### Adjustment of share of Te replaced by Se to reach a target density in Te (P3_121)

The search concerns Te (P3_121) and asks which share of Te replaced by Se brings its density to 5.5 g/cm³, within 0.1 g/cm³. The answer is obtained from PET-OMAD-S calculations in UPET. Calculations are available only at 0, 16.7, 50, 83.3 and 100 %.

The first run, at 50 %, gives 6.2 g/cm³. This is above the target. As a single run does not show which direction to take, a second run is made at 83.3 %. It gives 5.7 g/cm³. The last two results, joined by a straight line, point to about 97 %. The nearest available setting is used, at 100 %, and gives 5.5 g/cm³. This satisfies the tolerance. The search therefore ends, having required three runs in total.